The question is at which thickness of a film with (001) faces the band gap of TiO2 (Pnma) reaches 2.168 eV, within 0.020 eV. Calculations with optB88-vdW in SIESTA answer it. The geometry of each crystal was relaxed beforehand, using PBEsol. The calculations cover only the settings 4.5, 9, 13.5 and 18 Å.

Starting at 18 Å, the value is 2.665 eV. Too high a result at the end of the range leaves only one direction open. The first run gave such a result. The next run therefore uses 13.5 Å. It yields 2.653 eV. The last step went the right way, but not far enough. The next run is at 9 Å, further on. It gives 2.639 eV. This is closer, but still short of the target. The next run goes on to 4.5 Å. It gives 2.178 eV. With this, the target is reached. Four runs were needed in total.